**Adjustment of share of Ag replaced by Au to reach a set formation energy for La3Ag4Sn4 (Immm)**

This search determined the share of Ag replaced by Au at which the formation energy of La3Ag4Sn4 (Immm) equalled −0.61 eV/atom within 0.01 eV/atom, using PBEsol in SIESTA 5.4.2. At no setting other than 0, 25, 50, 75 and 100 % was a run possible.

The run at 100 % came first and gave −0.75 eV/atom. The value from the first run was too low, and that run had already used a setting at the limit of the range. This left settings on one side only. The run with 75 % gave −0.72 eV/atom. The change was in the right direction but too small. A run further along, at 25 %, gave −0.65 eV/atom. The result had moved toward the target without reaching it, so 0 %, further in the same direction, was tried next and gave −0.61 eV/atom. With this value inside the tolerance, the search was complete after four runs.